Selecting from crystals that contain chromium by maximum atomic spin moment

This search goes through 8 crystals that contain chromium, calculating the maximum atomic spin moment of each in turn with PBE in GPAW, until one reaches 2.07 μB within 0.07 μB. All crystal structures had been relaxed with PBEsol before these calculations.

Earlier calculations give the density of states near the Fermi level of each candidate:

| candidate | DOS within 0.2 eV of the Fermi level (states/eV per atom) |
|---|---|
| SrCaCr2O5 (Pmmm) | 0.7 |
| CrCdTeS (P3m1) | 0.6 |
| CrPtTe2 (P-3m1) | 0.6 |
| VCrCN (P4/mmm) | 0.9 |
| MnCrTeS (P3m1) | 0.5 |
| CrAlRu2 (Heusler) | 0.8 |
| CrPb2TeSe2 (P3m1) | 0.3 |
| CrSb2 (Pnnm) | 0.5 |

Guiding the choice is a trend from earlier results for crystals that contain chromium: those with a higher density of states near the Fermi level mostly have a smaller maximum atomic spin moment.

With CrPtTe2 as the starting point, the result is 2.86 μB.

That is too high, so a crystal with a higher density of states near the Fermi level is next: CrAlRu2, whose density of states near the Fermi level is 0.8 states/eV per atom. It gives 1.18 μB.

Linear estimate: a density of states near the Fermi level near 0.7 states/eV per atom. The closest remaining candidate is SrCaCr2O5 at 0.7 states/eV per atom, which yields 2.10 μB.

This crystal is the one sought, matching 2.07 μB. The search ends after three runs.